Which of the crystals that contain calcium has the formation energy we need

To find a crystal with a formation energy of -0.86 eV/atom (within 0.10 eV/atom) among 11 crystals that contain calcium, I ran SevenNet-0 calculations in SevenNet 0.13.0, one candidate after another.

We already have the mean atomic mass for all of them, as listed here.

| candidate | structure | mean atomic mass (u) |
|---|---|---|
| Ca2ZrTiO6 | P4/mmm | 32 |
| Ca2IN | R-3m | 55 |
| Ca2SbF | P4/mmm | 55 |
| SrCa6Pb | P4/mmm | 67 |
| SrCaTi2O6 | I-42m | 32 |
| Ca2ZrRuO6 | P4/mmm | 37 |
| Ba2Na4SrCaBi4 | C2/m | 111 |
| CaNb2Se6 | P4_2/mnm | 78 |
| Ba2SrCaLi4Bi4 | C2/m | 106 |
| CaHfO3 | cubic perovskite | 53 |
| Ca2RuSnO6 | I4/m | 40 |

Within crystals that contain calcium, earlier results point to a higher formation energy for those with a higher mean atomic mass in most cases, so I used that as a guide.

The first candidate was Ba2Na4SrCaBi4, with a formation energy of -0.72 eV/atom.

That is too high, so the next candidate had a lower mean atomic mass: Ba2SrCaLi4Bi4, at 106 u. It gave -0.85 eV/atom.

With -0.85 eV/atom, Ba2SrCaLi4Bi4 is within range of -0.86 eV/atom, which ended the search after two runs.